## Ta (bcc): setting the mean nearest-neighbour distance by varying the thickness of a film with (111) faces

For Ta (bcc), the thickness of a film with (111) faces is sought at which the mean nearest-neighbour distance comes to 2.798 Å (within 0.002 Å). Calculations with ADP in LAMMPS were used for this. Runs can only be performed at the following settings: 3.8, 6.7, 9.6 and 12.5 Å.

A first calculation was made at 6.7 Å, giving 2.791 Å. This is too low, and from one run the direction to go is not known, so a second run is made at 12.5 Å. It gives 2.806 Å. The results at 6.7 Å and 12.5 Å bracket the target. A run at 9.6 Å, between the two, yields 2.799 Å. The target of 2.798 Å is thus met within tolerance, and the search stops here.

A summary of all runs, in the order of execution, is given here.

| thickness (Å) | mean nearest-neighbour distance (Å) |
|---|---|
| 6.7 | 2.791 |
| 12.5 | 2.806 |
| 9.6 | 2.799 |